To find the pressure that gives Ta2WMoS8 (P3m1) a density of 7.07 g/cm³ (within 0.02 g/cm³), I ran a series of PBE+D3(BJ) calculations in VASP. Runs can be set up at 0, 1, 2 and 3 GPa, but not at any setting other than these.

A first run at 0 GPa comes out at 6.87 g/cm³. So far the result is too low, and because pressure raises the density, the search moves to 2 GPa. That run gives 7.11 g/cm³.

The target lies between the results at 0 GPa and 2 GPa, so the next run is at 1 GPa, between the two. It gives 7.00 g/cm³. Between the neighbouring settings 1 GPa and 2 GPa the result passes through 7.07 g/cm³, but neither run lands within tolerance, so no setting qualifies. The nearest is 2 GPa, giving 7.11 g/cm³. A linear estimate between the two places the target near 1.6 GPa.

The full list of runs, in the order they were carried out, is below.

| pressure (GPa) | density (g/cm³) |
|---|---|
| 0 | 6.87 |
| 2 | 7.11 |
| 1 | 7.00 |